# The surface energy of films with (111) faces and the choice of a suitable crystal

Among 12 films with (111) faces, one is sought whose surface energy equals 1.05 J/m² within 0.07 J/m². The candidates are calculated one after the other with PBE in GPAW.

Earlier calculations give the following values of mean nearest-neighbour distance for the candidates.

| candidate | crystal structure | film | mean nearest-neighbour distance (Å) |
|---|---|---|---|
| Ga2Au(111) | antifluorite | 14.3 Å | 2.678 |
| Al(111) | fcc | 21.0 Å | 2.858 |
| Cu3Pt(111) | Cu3Au type | 4.3 Å | 2.578 |
| K2Te(111) | antifluorite | 19.0 Å | 3.544 |
| CoSi2(111) | fluorite | 6.2 Å | 2.304 |
| SrF2(111) | fluorite | 13.5 Å | 2.524 |
| Cu3Au(111) | Cu3Au type | 8.8 Å | 2.628 |
| Fe3Pt(111) | Cu3Au type | 4.3 Å | 2.611 |
| Pd3Sn(111) | Cu3Au type | 4.7 Å | 2.798 |
| Ta(111) | bcc | 9.6 Å | 2.731 |
| K(111) | bcc | 12.2 Å | 4.461 |
| BaCl2(111) | fluorite | 17.1 Å | 3.190 |

Among films with (111) faces, the surface energy has in earlier results mostly fallen as the mean nearest-neighbour distance rises, and the search is guided accordingly. The first crystal calculated is Cu3Pt(111), with a result of 1.41 J/m². As the value exceeds the target, the next candidate should have a larger mean nearest-neighbour distance. This is Al(111), at 2.858 Å, which gives 0.86 J/m². The last two results, joined by a straight line, point to a mean nearest-neighbour distance of about 2.761 Å. The nearest candidate left is Ta(111) (2.731 Å), which gives 2.74 J/m². To lower the result, the search moves to a larger mean nearest-neighbour distance: Pd3Sn(111), with 2.798 Å, gives 1.11 J/m². This crystal therefore satisfies the condition, and the search ends after four runs.